# Which of the crystals of space group R-3m has the desired shear modulus?

Which of the 11 crystals of space group R-3m has a shear modulus within 3.00 GPa of 99.70 GPa? I calculated the candidates in turn with SevenNet-0+D3(BJ), using SevenNet 0.13.0. For each candidate, the formation energy from earlier calculations is as follows.

\begin{tabular}{lr}
\hline
candidate & formation energy (eV/atom) \\
\hline
In4SiGe3O14 & -1.8740 \\
Sb2Se3 & -0.3060 \\
La3YZr4O14 & -3.5450 \\
BiSbTeSe2 & -0.2890 \\
Y4HfSi3O14 & -3.3136 \\
Sb2Te3 & -0.1490 \\
Y4HfGe3O14 & -2.9630 \\
TiSiO4 & -2.8245 \\
Sb2S3 & -0.3528 \\
CsNaF2 & -2.6359 \\
Cs2CdS2O6 & -1.6505 \\
\hline
\end{tabular}

Earlier results for crystals of space group R-3m show that those with a higher formation energy mostly have a lower shear modulus, and this is used to guide the choice of candidates.

The first candidate is Sb2S3, with a calculated shear modulus of 13.87 GPa.

The value is too low. Moving to a lower formation energy, the next candidate was Y4HfSi3O14, with -3.3136 eV/atom, and it gave 101.33 GPa.

That matches the target of 99.70 GPa, so this crystal is the one looked for.